### Setting the mean nearest-neighbour distance of GeSn (zinc blende) through the choice of biaxial strain in the (001) plane

We look for the biaxial strain in the (001) plane that brings the mean nearest-neighbour distance of GeSn (zinc blende) to 2.6572 Å, to within 0.0020 Å, with r2SCAN calculations run in VASP. No setting other than -1.6, -0.8, 0, +0.8 and +1.6 % can be run.

At 0 %, the first result is 2.6534 Å.

The value so far is too low. Since stretching a crystal usually moves its atoms apart, the next setting is +1.6 %, which gives 2.6695 Å.

Since the runs at 0 % and +1.6 % bracket the target, we try +0.8 % in between and get 2.6613 Å.

The target 2.6572 Å is bracketed by the neighbouring settings 0 % and +0.8 %, but neither result is close enough, so the search stops without a hit. 0 % is closest at 2.6534 Å. Interpolating linearly yields about +0.38 %.